This example asks at which biaxial strain in the (001) plane the Fermi velocity of Cu2AgPd (P4/mmm) equals 8.84 ×10⁵ m/s, to within 0.03 ×10⁵ m/s. We answer it by calculations in SIESTA with PBEsol. Calculations are available only at the following settings: -1.5, -0.75, 0, +0.75 and +1.5 %.

At -0.75 %, the first calculation gives 8.37 ×10⁵ m/s.

This lies below the target. To learn which way the value moves, we add a run at +0.75 %, and it gives 8.69 ×10⁵ m/s.

From a straight line through the two most recent results, the target lies at about +1.45 %. So the next run is at +1.5 %, the nearest available setting. It gives 8.83 ×10⁵ m/s.

That is close enough to 8.84 ×10⁵ m/s, and the search stops after three runs.

The runs described above are set out in the next table, in the same order in which they were carried out.

| strain (%) | mean Fermi velocity (×10⁵ m/s) |
|---|---|
| -0.75 | 8.37 |
| 0.75 | 8.69 |
| 1.5 | 8.83 |